Among 12 crystals that contain gallium, the aim was a band gap of 0.52 eV to within 0.10 eV. Each candidate was calculated in turn with PBE in CP2K. The structures had been relaxed beforehand with PBEsol.

For guidance, the mean atomic mass was already available for every candidate, as listed.

```
candidate      structure  mean atomic mass (u)
GaIn4Sb2P3           R3m                 86.54
Al2Ga5InAs8           Pm                 69.80
YGa2InO6              R3                 43.92
YScGaN3               Cm                 40.93
Cr3Ga              Pm-3n                 56.43
Ga3In2P5             R3m                 59.37
Sc2AlGaCd2O8          Pm                 38.53
Ga3Pt2             P-3m1                119.87
AlGaIn6N8           P3m1                 56.11
Y2Ga3InN6           P31m                 48.82
Ga6PN5              P3m1                 43.28
Sc2Al4GaInO12         P1                 28.72
```

In earlier results for crystals that contain gallium, the band gap was mostly smaller when the mean atomic mass was higher. The candidates were chosen with this in mind. The search began with Ga3Pt2, at 0.00 eV. This was too low, so the next candidate had a lower mean atomic mass: Al2Ga5InAs8, at 69.80 u. It gave 0.49 eV. That matched the target of 0.52 eV, so the search stopped after two runs.